At which thickness of a film with (110) faces does the electron affinity of GaAs (zinc blende) come to 3.5 eV, within 0.1 eV? I settle this with HSE06@PBE calculations in GPAW 26.7.0. The geometries had been relaxed with PBE before I ran these calculations. My calculations are restricted to the settings 4.1, 10.2, 16.3 and 22.4 Å, so I cannot evaluate any value in between.

Run 1 is at 22.4 Å. It gives 4.1 eV. I began at the extreme setting of the range. That result was above the target, which leaves only the settings on one side. With 10.2 Å I get 3.9 eV. The last change was correct in direction but insufficient. The run at 4.1 Å gives 3.5 eV. That meets the target of 3.5 eV within the tolerance, and the search ends after three runs.